Which of 10 films that contain caesium has an ionisation energy of 6.92 eV, within 0.20 eV? We calculate the ionisation energy with PBE0@PBE in GPAW, one candidate at a time. Before these calculations, we relax the crystal structures with PBE.

The table below lists the band gap for every candidate, taken from earlier calculations.

```
candidate           crystal structure                    film  band gap (eV)
CsLaNF(11-20)                     R3m                   3.9 Å          2.502
Cs2Se3(100)                    Cmc2_1                  12.2 Å          2.470
Cs2PbCl6(111)                   Fm-3m                  18.8 Å          3.357
CsKSnCl6(110)                   F-43m                  11.1 Å          4.757
Cs2O(11-20)                      R-3m                  12.8 Å          2.530
CsGeBr3(11-20)                    R3m                  12.0 Å          3.711
CsMgICl2(11-20)                     –   7 Å, I at the surface          5.150
Cs2SnI6(111)                    Fm-3m                  20.9 Å          1.834
Cs3Na6B3Se2O7(100)                  –  9 Å, Se at the surface          3.441
CsMgCl3(11-20)                      –  7 Å, Cl at the surface          6.745
```

Among films that contain caesium, a larger band gap mostly goes with a higher ionisation energy, as earlier results show. The search uses this relation to choose its candidates.

The search starts with Cs3Na6B3Se2O7(100). Its ionisation energy is 4.60 eV. This result is too low, so we turn to a crystal with a larger band gap: CsMgICl2(11-20), whose band gap is 5.150 eV. It gives 7.07 eV. The crystal therefore satisfies the condition, and the search stops here.